Here I try to find, out of 11 crystals that contain tellurium, one whose band gap is 1.08 eV within 0.05 eV. Each candidate is calculated separately with PBE in VASP. I list below the formation energy of each candidate, as known from earlier calculations.

| candidate | structure | formation energy (eV/atom) |
|---|---|---|
| ScGeSbTe4 | Cmme | -0.378 |
| Cd3Hg2Te4Se | I-4m2 | -0.360 |
| ZnCd2Te3 | Cm | -0.445 |
| Fe2TeS | P-6m2 | 0.022 |
| Mg4Zn4Te7Se | Pm | -0.668 |
| In2PTe | Imma | -0.043 |
| Pb6Te5O | C2/m | -0.435 |
| InSbTe2O2 | Cmmm | -0.609 |
| MoTe3O12 | R-3 | -1.059 |
| Mg2BeCd2Te5 | R3m | -0.546 |
| Mg2Cd3Hg3Te8 | P222 | -0.444 |

For crystals that contain tellurium, a higher formation energy has mostly gone with a smaller band gap in earlier results, and this guided my choice. Pb6Te5O comes first, and its band gap is 0.66 eV. That is too low, so I take a crystal with a lower formation energy next: Mg4Zn4Te7Se, with -0.668 eV/atom. It gives 1.10 eV. This crystal meets the target of 1.08 eV, which ends the search.